**Finding the biaxial strain in the (001) plane that gives TaAlO4 (C2/m) the wanted volume per atom**

Using PBE in CP2K, I search for the biaxial strain in the (001) plane at which the volume per atom of TaAlO4 (C2/m) equals 11.47 Å³, within 0.04 Å³. The settings at which I am able to carry out runs are -3.6, -2.4, -1.2 and 0 %.

I begin at 0 %, which gives 11.96 Å³. My result is too high at this point. Since stretching a crystal usually gives it more volume, the next setting should be -2.4 %. It gives 11.58 Å³.

Fitting a straight line through the two latest runs, I estimate -3.1 %. At -3.6 %, the closest setting available, the value is 11.40 Å³. The search ends without a match. -3.6 % and -2.4 % are neighbouring settings whose results bracket 11.47 Å³, yet both miss the tolerance. I report -3.6 % as the closest, at 11.40 Å³, and a linear interpolation puts the target near -3.1 %.